Which of 9 crystals that contain tin has a longitudinal speed of sound of 3.78 km/s, within 0.08 km/s? To find out, the longitudinal speed of sound is calculated with PBEsol in VASP 6.6.1 for one candidate at a time.

The mean atomic mass of each candidate is already known and is listed in the table below.

```
candidate	mean atomic mass (u)
Ba2TaSnO6 (Fm-3m)	67
SiSn (R-3m)	73
SnSO (Imma)	56
Cs2SnBr2Cl4 (I4/mmm)	76
PtSnO4 (P2/m)	63
SnPb3S4 (Cmmm)	109
ZnCdSn2As4 (I-4)	89
SiSn5 (P-3m1)	104
SiSn5C6 (P31m)	58
```

Among crystals that contain tin, a higher mean atomic mass mostly goes with a lower longitudinal speed of sound, as earlier results show. This tells us which candidates to try first. Our first calculation is for Ba2TaSnO6, and the result is 5.56 km/s. The result lies above the target, and we therefore turn to a crystal with a higher mean atomic mass: ZnCdSn2As4, whose mean atomic mass is 89 u. It gives 4.12 km/s. We are above the target, so a crystal with a higher mean atomic mass comes next. For SiSn5, with 104 u, the value is 3.77 km/s. With 3.77 km/s, SiSn5 lies within the tolerance, and the search ends after three runs.